The task is to find, among 12 crystals of two elements, one with a minimum optical phonon frequency of 282.42 cm⁻¹ ± 10.00 cm⁻¹. Candidates are calculated one by one with optPBE-vdW in VASP. The candidates and their volumes per atom from earlier calculations are listed in the table.

| candidate | structure | volume per atom (Å³) |
|---|---|---|
| Al3Pd2 | P-3m1 | 16.37 |
| PbS2 | Fd-3m | 27.25 |
| NiSi2 | fluorite | 13.69 |
| NbTe2 | R3m | 28.15 |
| Al3Ru2 | P-3m1 | 15.72 |
| SnSe2 | R3m | 26.05 |
| NbW | Fd-3m | 17.03 |
| BN | wurtzite | 6.02 |
| FeNi | P4/mmm | 11.39 |
| Al3Cu2 | P-3m1 | 15.15 |
| Ge3C | P-4m2 | 17.73 |
| Mn2Al | I4/mmm | 11.62 |

Earlier results on crystals of two elements give a trend. Where the volume per atom is larger, the minimum optical phonon frequency is mostly lower. The choice of candidate follows it.

1. The search starts with NbTe2. The result is 93.04 cm⁻¹.
2. The result is below the target, so a crystal with a smaller volume per atom comes next. This is Ge3C, with 17.73 Å³. Its result is 96.99 cm⁻¹.
3. The value is too low. So the next pick is BN, whose volume per atom is smaller, at 6.02 Å³. It gives 473.81 cm⁻¹.
4. Joining the last two results with a straight line gives a target volume per atom of about 11.97 Å³. Next is Mn2Al, the closest left at 11.62 Å³. It gives 294.93 cm⁻¹.
5. Since this exceeds the target, the search moves to a larger volume per atom. NiSi2 has 13.69 Å³ and gives 284.83 cm⁻¹.

Its value meets the target of 282.42 cm⁻¹. This is the crystal that was looked for.